My goal was a volume per atom of 14.322 Å³ for LaFe4P12 (Im-3), within 0.020 Å³, by adjusting the biaxial strain in the (001) plane. I did the calculations in MACE at the MACE-MPA-0 level. Any run I do has to be at one of -1, -0.5, 0, +0.5 and +1 %, as no other settings are possible.

I started at 0 % and got 14.091 Å³.

The last result was too low, and since stretching a crystal usually gives it more volume, +0.5 % was the sensible next setting. That run gave 14.200 Å³.

A straight line through the last two runs reaches the target at about +1.06 %. The nearest setting I could use was +1 %, and it gave 14.309 Å³.

Close enough to the target, so I stopped here.